**Selecting from crystals of three elements by elastic constant C13**

Task: among 9 crystals of three elements, identify one whose elastic constant C13 is 29 GPa to within 4 GPa. The elastic constant C13 is obtained with LDA calculations in Quantum ESPRESSO, one crystal at a time. For reference, earlier calculations provide the volume per atom of every candidate:

| candidate | structure | volume per atom (Å³) |
|---|---|---|
| Ti2VC3 | I4/mmm | 9.277 |
| Ca2PI | R-3m | 27.291 |
| InAgO | P4/mmm | 16.329 |
| Zr2CN | P4/mmm | 12.041 |
| InCuO2 | P6_3/mmc | 13.111 |
| HfSeS | P3m1 | 21.944 |
| MgBe2P2 | P-3m1 | 13.665 |
| YScN2 | P4/mmm | 12.526 |
| Al3As2P | I-4m2 | 21.567 |

Among crystals of three elements, a larger volume per atom has mostly gone with a lower elastic constant C13 in earlier results, and we use this to choose. We begin with Ti2VC3, which gives 133 GPa. Above target, so the next candidate has a larger volume per atom. This is HfSeS, at 21.944 Å³, giving 9 GPa. The linear estimate for the volume per atom is about 19.901 Å³. The nearest candidate left is Al3As2P (21.567 Å³), giving 61 GPa. After three runs, the search ends without a match. The results and the guiding rule place the wanted volume per atom between 21.567 Å³ and 21.944 Å³, but no remaining candidate lies within these bounds. Closest was HfSeS, with 9 GPa.